# Target ionisation energy in films with (110) faces

The question is which of 10 films with (110) faces has an ionisation energy of 6.448 eV, within 0.100 eV. The ionisation energy is calculated with PBE in CP2K 2026.2, one candidate after the other. The crystal structures were relaxed with LDA before these calculations.

Earlier calculations give the band gap of every candidate. The values are listed below.

```
candidate      crystal structure                    film  band gap (eV)
InSb(110)                      –  9 Å, Sb at the surface            0.8
Ge(110)                     Ia-3         4.9 Å, H-capped            1.5
Ga2S3(110)                  Imm2                  13.7 Å            2.3
BaS(110)               rock salt                  17.8 Å            1.8
ZrSiO4(110)             I4_1/amd                   4.6 Å            4.0
YScAl2N4(110)                  –   8 Å, Y at the surface            0.3
IrSbS(110)                Pmn2_1                  12.1 Å            0.4
ZnSe(110)            zinc blende                   5.9 Å            1.9
In2SbAs(110)                   –  9 Å, As at the surface            0.7
AgGaS2(110)                I-42d                   7.9 Å            1.8
```

Among films with (110) faces, a larger band gap mostly goes with a higher ionisation energy. Earlier results show this, and the search uses it.

Candidate 1 is IrSbS(110), with a result of 4.978 eV. Below the target, so we move to a larger band gap. Ge(110) has 1.5 eV and gives 4.866 eV. The result for Ge(110) does not follow the rule of thumb. So band gap does not explain everything. The search continues. Since the result is too low, the next candidate has a larger band gap. We choose Ga2S3(110) (2.3 eV) and obtain 6.395 eV. This crystal meets the target of 6.448 eV. The search ends here.